Search over biaxial strain in the (010) plane for Si6Ge3Sn3N16 (P1): the minimum direct gap should come to 2.85 eV within 0.01 eV. Calculations: revTPSS, VASP 6.6.1. The crystal structures had been relaxed with r2SCAN before these calculations. The available settings are -2.25, -1.5, -0.75 and 0 %, and no runs can be made at other values.

The first run, at -0.75 %, gives 2.81 eV. The value is below the target, and the direction is not yet known. Second run at 0 % gives 2.76 eV. From a linear estimate, the target lies at about -1.35 %. Running the nearest setting, -1.5 %: 2.85 eV. That lies close enough to the target of 2.85 eV, and the search stops here after three runs.